The target is a net spin moment per atom of 0.701 μB, with a tolerance of 0.080 μB. The candidates are 12 films with (100) faces. The net spin moment per atom comes from PBEsol calculations in GPAW with local orbitals, one crystal at a time.

The table lists the density of states near the Fermi level of each candidate, taken from earlier calculations.

| candidate | crystal structure | film | DOS within 0.2 eV of the Fermi level (states/eV per atom) |
|---|---|---|---|
| FeCo(100) | Cmmm | 6.9 Å | 1.069 |
| CoCu(100) | P4/nmm | 7.1 Å | 0.870 |
| CuSnO2(100) | I4mm | 7.7 Å | 0.515 |
| TiVSiGe(100) | – | 7 Å, V at the surface | 0.775 |
| CoRuSi2(100) | P2_1 | 9.1 Å | 0.475 |
| FeCo4(100) | C2/m | 3.6 Å | 1.151 |
| AlCo2Pt(100) | I4/mmm | 5.5 Å | 1.378 |
| CaFe2AsP(100) | I4mm | 3.9 Å | 0.986 |
| TiRuO4(100) | Cmmm | 6.5 Å | 0.695 |
| CoCu4(100) | C2/m | 11.0 Å | 0.785 |
| CaMnSn(100) | P4/nmm | 4.4 Å | 1.185 |
| InCo2Sb(100) | P2_1 | 4.9 Å | 1.167 |

For films with (100) faces, the density of states near the Fermi level and the net spin moment per atom mostly rise together. Earlier results show this. The choice of the next candidate follows it.

Starting with TiVSiGe(100) gives 0.257 μB. The value falls short. Moving to a higher density of states near the Fermi level, the next candidate is CaFe2AsP(100) (0.986 states/eV per atom). It gives 0.646 μB. This crystal is the match. The search took two runs.